Which value of the pressure brings H4CSN2 (P2_1/c) to the wanted density

To see where the density of H4CSN2 (P2_1/c) comes to 1.55 g/cm³ within 0.02 g/cm³, I varied the pressure and calculated each case with PET-MAD-S 1.6+D3(BJ) in UPET. I can't choose the setting freely. The runs can be done at 0, 2, 4 and 8 GPa and at no other values.

At 0 GPa, the first result was 1.39 g/cm³. The value so far was too low. Since pressure raises the density, I knew which side to go to, and the next run at 4 GPa gave 1.65 g/cm³.

From a linear estimate based on the last two results, the target should lie near 2.5 GPa. I ran the closest available setting, 2 GPa, and got 1.54 g/cm³. That falls within the tolerance, so I did not need further runs. It took three runs in all.